# Matching a target effective hole mass among crystals of three elements

We search 13 crystals of three elements for one with an effective hole mass of 0.39 mₑ within 0.03 mₑ, calculating the effective hole mass with PBEsol in Elk for one candidate at a time. For each candidate, the band gap is known from earlier calculations and appears in the table below.

| candidate | structure | band gap (eV) |
|---|---|---|
| Ca4SO3 | Pm-3m | 2.757 |
| Ca4S3O | Pm-3m | 2.113 |
| AlInP2 | P3m1 | 1.383 |
| Mg2ZnO3 | P-3m1 | 3.070 |
| HfPbO3 | cubic perovskite | 2.380 |
| TiRuTe | half-Heusler | 0.750 |
| KNa2As | Heusler | 0.531 |
| AlBP2 | P-4m2 | 0.508 |
| Al4SbAs3 | P-43m | 0.638 |
| PbTiO3 | cubic perovskite | 1.561 |
| ZrNiGe | half-Heusler | 0.725 |
| Mg3Ag2Se4 | P-43m | 0.700 |
| TiFeTe | half-Heusler | 0.977 |

The choice follows a trend from earlier results for crystals of three elements: those with a larger band gap mostly show a larger effective hole mass. The first candidate, Mg3Ag2Se4, gives 0.21 mₑ. Since the result is too low, the next candidate has a larger band gap. For AlInP2 (1.383 eV), we obtain 0.30 mₑ. A linear estimate from the last two points suggests a band gap near 2.066 eV. The closest remaining candidate is Ca4S3O, at 2.113 eV, giving 0.68 mₑ. The straight line through the last two results meets the target at a band gap of about 1.556 eV, so PbTiO3, with 1.561 eV, comes next. It gives 0.41 mₑ. The result identifies this crystal as the one sought.